The aim was to find which of 12 films that contain oxygen had an ionisation energy of 6.4 eV, within 0.1 eV. The ionisation energy was calculated for one candidate at a time with PBEsol in the unnamed plane-wave code.

Each candidate's mean nearest-neighbour distance, as obtained in earlier calculations, is given in the following table.

\begin{tabular}{lrrr}
\hline
candidate & crystal structure & film & mean nearest-neighbour distance (Å) \\
\hline
SnSiO4(100) & I-4 & 7.9 Å & 1.68 \\
V2CuO6(100) & P-1 & 6.9 Å & 1.71 \\
CdBiBrO2(010) & P2\_1/m & 8.4 Å & 2.24 \\
Zn2CuAs2O8(001) & P-1 & 18.8 Å & 1.75 \\
MgO(110) & – & 10 Å, Mg at the surface & 2.05 \\
TiZnO3(0001) & R-3 & 18.4 Å & 1.89 \\
MgZnO2(11-20) & P3m1 & 9.8 Å & 1.93 \\
BaO(001) & rock salt & 13.7 Å & 2.62 \\
ZrSeO(001) & P2\_13 & 11.6 Å & 2.22 \\
TiO2(110) & P4\_2/mnm & 9.7 Å & 1.88 \\
LaLuY2O6(11-20) & P3m1 & 3.7 Å & 2.12 \\
ThZrAg2P2O2(100) & – & 8 Å, Zr at the surface & 2.32 \\
\hline
\end{tabular}

Earlier data on films that contain oxygen linked a larger mean nearest-neighbour distance with a lower ionisation energy in most cases. This relation, limited to films that contain oxygen, directed the search. First, MgO(110) was calculated. Its ionisation energy came out as 4.7 eV. Too low. A smaller mean nearest-neighbour distance was sought, and Zn2CuAs2O8(001), at 1.75 Å, gave 7.1 eV. From the last two points, a straight line gave about 1.84 Å for the mean nearest-neighbour distance at the target. TiO2(110), with 1.88 Å, was nearest among those left and gave 7.4 eV. TiO2(110) did not follow the rule of thumb: its result moved away from the target. Factors besides the mean nearest-neighbour distance played a part, and further candidates were calculated. Since the value exceeded the target, MgZnO2(11-20) was chosen for its larger mean nearest-neighbour distance of 1.93 Å. Its result was 5.7 eV. Since the value fell short of the target, TiZnO3(0001) was chosen for its smaller mean nearest-neighbour distance of 1.89 Å. Its result was 6.4 eV. This was the crystal sought, and the search for 6.4 eV ended after five runs.